The question addressed here is at which strain along [001] under uniaxial stress the effective hole mass of Y2Si2O7 (C2/m) reaches 2.954 mₑ, within 0.020 mₑ, and it is answered by PBEsol calculations in VASP 6.6.1. Calculations are available only at 0, +1, +2 and +3 %, so the answer can be given only in terms of these settings.

The search begins at 0 %, where the calculation yields 2.496 mₑ. The opening run used a setting at the limit of the range, and its value turned out to be too low. This left only one side of the range open, so the search moved on to +2 %, where the value was 2.777 mₑ. From a straight line through the last two results, the target should be reached at about +3.3 %, and the run at the nearest available setting, +3 %, yields 2.943 mₑ. This falls within the tolerance around the target of 2.954 mₑ, so the search closes after three runs.

Taken together, the runs of this section appear in the following table in chronological order.

| strain (%) | hole mass (mₑ) |
|---|---|
| 0 | 2.496 |
| 2 | 2.777 |
| 3 | 2.943 |